Using UPET with PET-OMat-S, we searched for the biaxial strain in the (100) plane that brought the mean nearest-neighbour distance of Ni3PdSi4 (Pm) to 2.3148 Å, within a tolerance of 0.0010 Å. Only the settings -1, 0, +1 and +2 % were available for the calculations.

The search began at 0 %, which gave 2.3205 Å. It is known that stretching a crystal usually moves its atoms apart. As the current value was too high, -1 % was tried next and yielded 2.3142 Å. This met the target of 2.3148 Å within the tolerance, completing the search after two runs. Exactly 2.3148 Å would be reached at about -0.90 %, as estimated by interpolation between the runs.